Among 11 bismuth-doped crystals, which one has a change in volume per atom of 3.991 %, within 0.200 %? Calculations with PET-OMat-S in UPET check one candidate at a time. Earlier calculations provide the distance to the site's neighbours. The table shows it for each candidate.

| candidate | crystal structure | defect | mean distance to neighbours (Å) |
|---|---|---|---|
| In2O3 | R-3c | Bi-doped, cell of 40 atoms | 2.357 |
| PtSn2 | fluorite | Bi-doped, cell of 24 atoms | 2.931 |
| ScTaGe2Te2 | P4mm | Bi-doped, cell of 24 atoms | 2.935 |
| SrTi2PbO6 | P4mm | Bi-doped, cell of 40 atoms | 2.836 |
| Cd2SeS | P3m1 | Bi-doped, cell of 36 atoms | 2.817 |
| ZrSiO4 | I4_1/amd | Bi-doped, cell of 48 atoms | 2.063 |
| Si4SnC5 | R3m | Bi-doped, cell of 40 atoms | 2.189 |
| SiGe5 | C222_1 | Bi-doped, cell of 24 atoms | 2.735 |
| In2SbAs | P3m1 | Bi-doped, cell of 36 atoms | 2.904 |
| Cd2HgTe2S | P3m1 | Bi-doped, cell of 24 atoms | 2.861 |
| SrTiO3 | P4mm | Bi-doped, cell of 30 atoms | 2.190 |

Earlier results for bismuth-doped crystals show that a larger distance to the site's neighbours mostly goes with a smaller change in volume per atom. We use this to choose.

The calculation for Bi-doped PtSn2 comes first. It gives a change in volume per atom of 0.951 %. The value is too low. A smaller distance to the site's neighbours should help, so we try Bi-doped In2O3 (2.357 Å). It gives 1.625 %. The result is below the target. We pick a crystal with a smaller distance to the site's neighbours. This is Bi-doped Si4SnC5, at 2.189 Å. It gives 2.908 %. That is too low. So a crystal with a smaller distance to the site's neighbours is next: Bi-doped ZrSiO4, with 2.063 Å. It gives 3.852 %. So this is the crystal we wanted. It meets 3.991 %.